The task is to pick from 13 crystals that contain magnesium the one whose band gap is 5.56 eV, to within 0.20 eV. Each candidate in turn is calculated with HISS, using the unnamed plane-wave code. Before these calculations, each structure was relaxed with HSE06.

As a guide, here is the known mean atomic mass of every candidate.

```
candidate	structure	mean atomic mass (u)
Mg4Cd5HgTe10	C222	106.8
Mg2CdSeS2	Cmc2_1	50.7
Mg2ZnCdSe4	I-42m	67.8
MgSiO3	Cmcm	20.1
MgWO4	P2/c	45.4
MgGeSe3	R-3	66.8
Mg2V2O7	C2/m	23.9
La2MgHfO6	R-3	57.7
Mg4CdHg5Te10	C2	124.4
Sr2MgSb2	Cmc2_1	88.6
MgHgTe2	I-42d	120.0
MgZrO3	Imma	32.7
MgNiO3	R-3	26.2
```

In crystals that contain magnesium, a higher mean atomic mass tends to come with a smaller band gap. Earlier results show this, and it steers the next pick.

First comes MgHgTe2, with a result of 1.90 eV. The value is too low. Next comes MgGeSe3, whose mean atomic mass is lower, at 66.8 u. It gives 0.88 eV. The result for MgGeSe3 moved away from the target, against the rule of thumb. So mean atomic mass is not all that counts. The search goes on. Since the value is too low, the next candidate has a lower mean atomic mass. That is MgSiO3, with 20.1 u. Its result is 8.43 eV. A linear estimate from the last two points gives a mean atomic mass of about 37.9 u. Of those left, MgZrO3 comes nearest, with 32.7 u. It gives 5.68 eV. So this crystal is the one. The search took four runs.